The minimum direct gap is calculated with PW91 in SIESTA for one candidate at a time, until one of 12 crystals that contain hafnium gives 2.206 eV within 0.100 eV. All structures had been relaxed with r2SCAN before the values were calculated.

Each candidate is listed below together with its known mean atomic mass.

```
candidate      structure  mean atomic mass (u)
SrCaZrHfO6         F-43m                  49.3
Ba2HfTiO6         P4/mmm                  59.7
Ba3ZrHf2O9        P4/mmm                  66.9
LaHfNO2             Imma                  72.7
SrCaHfPbO6         F-43m                  60.9
HfNiSn      half-Heusler                 118.6
SrCaHfSnO6         F-43m                  52.1
Zr3HfO8             Amm2                  48.3
KScHf2O6            Amm2                  53.7
Ba3HfTi2O9          Pmm2                  55.3
ZrHfS4              Cmmm                  66.3
Sr3Hf2O7          I4/mmm                  61.0
```

For crystals that contain hafnium, earlier calculations indicate that the minimum direct gap is mostly smaller where the mean atomic mass is higher. Candidates are selected with this in mind.

For Ba3ZrHf2O9, the first candidate, the minimum direct gap comes out as 3.479 eV. The result is too high. LaHfNO2, whose mean atomic mass is higher at 72.7 u, follows and gives 2.223 eV. The crystal sought is thus identified after two runs.